**Adjustment of biaxial strain in the (001) plane to reach the required band gap of Ge (P4_32_12)**

For Ge (P4_32_12), the biaxial strain in the (001) plane is varied until the band gap equals 0.37 eV within 0.01 eV. Each run is a PBEsol calculation in VASP 6.6.1. The set of permitted settings is -0.5, 0, +0.5 and +1 %. Runs outside this set are not possible.

The search starts at 0 %, which gives 0.39 eV.
Since the result exceeds the target and a single point gives no direction, a probe at +1 % follows. It returns 0.24 eV.
With the target between the results at 0 % and +1 %, the intermediate setting +0.5 % is run next and gives 0.33 eV.
The results for the adjacent settings 0 % and +0.5 % enclose 0.37 eV, yet each lies outside the tolerance. The closest result belongs to 0 % and amounts to 0.39 eV. Joining the two results by a straight line gives an estimate of about +0.17 % for the target.